**Controlling the volume per atom of Nb2AlN (P6_3/mmc) through the biaxial strain in the (10-10) plane**

We searched for the biaxial strain in the (10-10) plane that brought the volume per atom of Nb2AlN (P6_3/mmc) to 14.273 Å³, within 0.030 Å³, using MACE-MPA-0 calculations performed with MACE 0.3.16. The grid of settings comprised -2.4, -1.2, +1.2 and +2.4 % only.

The initial setting was -1.2 %, giving 14.003 Å³. The value obtained so far was too low. Since stretching a crystal usually gives it more volume, the next run used +2.4 %, which gave 14.391 Å³.

A linear estimate from the last two runs placed the target near +1.3 %, so the next run was made at +1.2 %, the closest available setting. It gave 14.257 Å³. This lay close enough to the target of 14.273 Å³, and the search stopped after three runs.